Search for the biaxial strain in the (001) plane at which Fe8Co7Ni (P4/mmm) reaches a target density

Runs with MEAM in LAMMPS determine at which biaxial strain in the (001) plane the density of Fe8Co7Ni (P4/mmm) comes to 8.191 g/cm³, within 0.006 g/cm³. Runs are possible only at the following settings: -1, 0, +1 and +2 %.

The search starts at 0 %, with a result of 8.175 g/cm³. So far the result is too low, and because stretching a crystal usually lowers its density, the search moves to −1 %: 8.204 g/cm³. Between the neighbouring settings −1 % and 0 % the result passes 8.191 g/cm³ without either coming within the tolerance. The nearest result is 8.204 g/cm³, for −1 %. A straight line between the two gives the target at about −0.6 %.